## Matching a required longitudinal speed of sound within crystals of space group P1

Which of 16 crystals of space group P1 has a longitudinal speed of sound of 7.1 km/s, within 0.2 km/s? The longitudinal speed of sound is calculated with PET-OMat-S+D3(BJ) in UPET, one candidate at a time.

For each candidate, the mean nearest-neighbour distance from earlier calculations is given in the table below.

```
candidate,mean nearest-neighbour distance (Å)
MgZnIn2Si2N6,1.85
Cd2GeSnP4,2.40
Ga2TeSe2,2.45
Zr3Si6Ge3N16,1.77
InCuTeS,2.41
YAlIn2N4,2.01
Ga12BiSb2As3P6,2.41
Ga5SbAsP3,2.40
In4Cu4Te3SeS4,2.40
Rb2Au2ICl5,2.56
GaIn3S6,2.36
ScAlGa2In2N6,1.97
In4Cu4TeSe3S4,2.38
Al12BiSb2As3P6,2.41
Mg5ZnHg2Se4S4,2.45
Te7Se5,2.63
```

For crystals of space group P1, a lower longitudinal speed of sound has mostly been found together with a larger mean nearest-neighbour distance in earlier results, and candidates are chosen on this basis. The first crystal calculated is Te7Se5, with a longitudinal speed of sound of 2.8 km/s. Since the result is too low, a smaller mean nearest-neighbour distance is required. The candidate YAlIn2N4 (2.01 Å) gives 6.0 km/s. A straight line through the last two results puts the target at a mean nearest-neighbour distance of about 1.80 Å. Of the candidates left, Zr3Si6Ge3N16 comes nearest, at 1.77 Å. It gives 7.7 km/s. A straight line through the last two results puts the target at a mean nearest-neighbour distance of about 1.85 Å. Of the remaining candidates, MgZnIn2Si2N6 comes nearest (1.85 Å) and gives 7.2 km/s. The search is ended here, since this crystal is the one sought. It was found after four runs.